There are 15 crystals that contain phosphorus to choose from. The aim is an effective hole mass of 0.13 mₑ, within 0.03 mₑ. Candidates are calculated one after the other with LDA in VASP. Before these calculations, the structures were relaxed with another method. That method was PBEsol. The table below gives the band gap for each candidate. These values come from earlier calculations.

| candidate | structure | band gap (eV) |
|---|---|---|
| AlGa2In2P5 | Imm2 | 1.136 |
| Ca3PN | Pm-3m | 0.654 |
| Al3As2P | P3m1 | 1.275 |
| AlGaInP3 | C222 | 1.360 |
| HfP2S6 | Fdd2 | 2.205 |
| Al2In6SbAsP6 | Cm | 0.432 |
| Al2AsP | R3m | 1.258 |
| AlGa4InP6 | R3 | 1.160 |
| Al5BP6 | Cm | 1.106 |
| Al3InAs3P | Pm | 1.004 |
| Ga4InP5 | R3m | 1.012 |
| Al6GaP7 | R3m | 1.380 |
| BiSbAsPO8 | Pm | 3.216 |
| Al5As4P | Imm2 | 1.310 |
| AlGaInP3 | C222_1 | 1.438 |

For crystals that contain phosphorus, earlier results link band gap and effective hole mass. When the band gap is larger, the effective hole mass is mostly larger as well. This guides the search. HfP2S6 is the first candidate. It gives an effective hole mass of 1.46 mₑ. This result is too high. A crystal with a smaller band gap is tried next. That is Al2In6SbAsP6, with a band gap of 0.432 eV. It gives 0.13 mₑ. This value is close enough to 0.13 mₑ. The search is complete after two runs.